## Finding the biaxial strain in the (001) plane that gives AlGa4InSb6 (Cm) a set in-plane stress

We want the biaxial strain in the (001) plane at which the in-plane stress of AlGa4InSb6 (Cm) reaches 2.5 GPa, within 0.3 GPa. LDA calculations in CP2K answer this. Only a fixed set of settings is available: -3, -1.5, +1.5 and +3 %.

Run one uses -1.5 % and yields -1.5 GPa. Here more stretching needs more tensile stress. Our result is too low, so +3 % is the sensible next step. It yields 2.7 GPa.

The result is within the tolerance, so no further run is needed. We interpolate between the runs. Exactly 2.5 GPa comes at about +2.79 %.